Among 13 crystals of three elements, we want one with an effective hole mass of 1.263 mₑ, accepting a deviation of up to 0.070 mₑ. The candidates are run one by one with optB88-vdW in SIESTA 5.4.2. We start from the band gap of each candidate, which earlier calculations provide:

| candidate | structure | band gap (eV) |
|---|---|---|
| LiScO2 | P4_12_12 | 4.30 |
| Zn2SiO4 | Cmmm | 1.84 |
| TaBiBr8 | P2/m | 0.55 |
| WMoO4 | P-6m2 | 0.43 |
| Ge3SnS4 | Pm | 1.04 |
| Sc2Ge2Se5 | P-3m1 | 1.03 |
| HfPtS4 | P2/m | 0.63 |
| K2BrCl | C2/m | 4.62 |
| Cd3Se2S | I-4m2 | 0.64 |
| HfNCl | R-3m | 2.09 |
| Li3PS4 | I-42m | 2.62 |
| WMoS4 | P-6m2 | 0.89 |
| Rb2Pt3Se4 | Fmmm | 0.81 |

For crystals of three elements, previous results suggest that the band gap and the effective hole mass tend to rise together: a larger band gap mostly means a larger effective hole mass. The search makes use of this. A first run for Rb2Pt3Se4 yields 0.580 mₑ. Since the value is too low, we picked HfNCl, which has a larger band gap of 2.09 eV. The result is 0.987 mₑ. From a linear estimate through the last two points, the target corresponds to a band gap near 2.96 eV. The closest candidate left is Li3PS4, at 2.62 eV, which yields 1.288 mₑ. The result lies close enough to 1.263 mₑ, which makes this crystal the one we wanted. The search ended after three runs.